### Matching a target formation energy within crystals of four elements

Which of 12 crystals of four elements has a formation energy of -0.544 eV/atom, within 0.060 eV/atom? You calculate the formation energy for one candidate at a time with PBE in VASP. The table below lists the mean atomic mass of every candidate, which is already known.

```
candidate	mean atomic mass (u)
Y2Sc2AlN5 (I4mm)	36.47
Sm2Lu3Fe19B6 (P6/mmm)	65.05
LaSc4Al2N7 (I4mm)	33.62
HfFe5Ge2Sn2 (Cm)	84.04
SrFeNO2 (P4/mmm)	37.89
CaPb2TeO6 (Fm-3m)	67.81
La2Tl2Sb2O (Imm2)	135.16
Hf2InCuO6 (P4/mmm)	63.13
TiPt3Si3Ge (Pm)	98.75
Zn2PbBiP (P4mm)	115.58
GeSnTeS (R3m)	87.75
Mn5NiGeSn (Amm2)	65.59
```

Past results for crystals of four elements guide the search. In these crystals a higher mean atomic mass mostly means a higher formation energy.

The search begins with LaSc4Al2N7. The calculation yields a formation energy of -1.406 eV/atom. The value is too low. Next is CaPb2TeO6, whose mean atomic mass of 67.81 u is higher, and the result is -1.528 eV/atom. The result for CaPb2TeO6 moves away from the target, against the rule of thumb, so the mean atomic mass is not all that counts. The search continues. To raise the value, you take Zn2PbBiP, with a higher mean atomic mass (115.58 u), and obtain 0.092 eV/atom. The last two points suggest, on a straight line, a mean atomic mass of roughly 96.83 u. Among the remaining crystals TiPt3Si3Ge is closest, at 98.75 u. Its result is -0.577 eV/atom. The value is close enough to -0.544 eV/atom, so this crystal is the answer.